Searching crystals that contain vanadium for a target formation energy

Which of these 9 crystals that contain vanadium comes to a formation energy of -1.01 eV/atom, within 0.03 eV/atom? Each is calculated in turn with PBE using GPAW 26.7.0.

The mean atomic mass of each candidate is already known and listed below.

| candidate | structure | mean atomic mass (u) |
|---|---|---|
| TiV2C3 | P-3m1 | 30.96 |
| TiVSiGe | Pmm2 | 49.88 |
| VMnAs2 | P-3m1 | 63.93 |
| V2Mo8Si3Ge3 | C2 | 73.23 |
| LuYV2O8 | I-4 | 41.15 |
| NbVN2 | P6_3/mmc | 42.97 |
| TaVN2 | Pmm2 | 64.98 |
| TaVTe5Se3 | P1 | 110.68 |
| Ta2V3Si | P6_3/mmc | 90.47 |

Earlier results for crystals that contain vanadium show that those with a higher mean atomic mass mostly have a higher formation energy. This guides the choice among the candidates.

The first candidate is Ta2V3Si, with a formation energy of -0.34 eV/atom.

The last value is too high. A lower mean atomic mass points to V2Mo8Si3Ge3, at 73.23 u, which gives -0.33 eV/atom.

The result for V2Mo8Si3Ge3 moved away from the target, against the rule of thumb. So the mean atomic mass is not all that counts, and the search continues. To lower the result, we choose NbVN2, whose mean atomic mass of 42.97 u is lower. The calculation gives -1.01 eV/atom.

This crystal is therefore the one sought, and the search ends after three runs.